Using VASP with PBEsol, the heat capacity at 300 K was computed candidate by candidate to find which of 15 crystals that contain molybdenum comes to 22.9 J/(K·mol of atoms) within 0.3 J/(K·mol of atoms). Listed below is the volume per atom for each candidate, as known from earlier calculations.

```json
[
  {"candidate": "Sr2WMoO8 (I-4)", "volume per atom (Å³)": 14.451},
  {"candidate": "WMoSi4 (P4/mmm)", "volume per atom (Å³)": 13.331},
  {"candidate": "RuMoSi (half-Heusler)", "volume per atom (Å³)": 15.879},
  {"candidate": "MoP (NiAs type)", "volume per atom (Å³)": 14.153},
  {"candidate": "Pt2Mo (Immm)", "volume per atom (Å³)": 14.862},
  {"candidate": "TaMo3 (Fm-3m)", "volume per atom (Å³)": 15.821},
  {"candidate": "CaMoO4 (I4_1/amd)", "volume per atom (Å³)": 14.767},
  {"candidate": "TaMo2 (I4/mmm)", "volume per atom (Å³)": 16.028},
  {"candidate": "AlMo3 (Pm-3n)", "volume per atom (Å³)": 14.923},
  {"candidate": "Ta2MoN3 (P-6m2)", "volume per atom (Å³)": 10.427},
  {"candidate": "MoC (WC type)", "volume per atom (Å³)": 10.176},
  {"candidate": "MoTeS (F-43m)", "volume per atom (Å³)": 21.736},
  {"candidate": "AlMo (Cmmm)", "volume per atom (Å³)": 14.946},
  {"candidate": "MoSi3C4 (P3m1)", "volume per atom (Å³)": 10.946},
  {"candidate": "PtWMo2 (P4/mmm)", "volume per atom (Å³)": 15.214}
]
```

For crystals that contain molybdenum, earlier results indicate that the heat capacity at 300 K is mostly higher where the volume per atom is larger. This relation was used to choose candidates. To begin, TaMo3 is taken, giving a heat capacity at 300 K of 23.7 J/(K·mol of atoms). As the value is above the target, AlMo is chosen next for its smaller volume per atom of 14.946 Å³, and it gives 23.0 J/(K·mol of atoms). Hence this crystal is the one being looked for, and no further candidates need to be examined.